**Pressure and the mean nearest-neighbour distance of MgAg (CsCl type)**

The runs below seek the pressure at which MgAg (CsCl type) has a mean nearest-neighbour distance of 2.731 Å, within 0.006 Å. All of them were carried out with PBE+D3(BJ) in VASP. The settings available for runs are 0, 4, 8 and 12 GPa, and each run uses exactly one of them.

At 0 GPa, the starting point, the calculation yields 2.830 Å. The result up to here was too high. Given that pressure usually brings the atoms closer together, the appropriate next setting was 8 GPa, and it gave 2.749 Å. The previous step was in the right direction but too small. A run further on, at 12 GPa, returns 2.718 Å. No setting met the tolerance. 8 GPa and 12 GPa are neighbouring settings whose results lie on either side of the target of 2.731 Å, but neither comes close enough. The closer of the two is 12 GPa, with 2.718 Å, and a straight line between the two results reaches the target at about 10.3 GPa.

The runs described above are summarised in the table that follows, listed in the order in which they were run.

```
pressure (GPa)  mean nearest-neighbour distance (Å)
0                                             2.830
8                                             2.749
12                                            2.718
```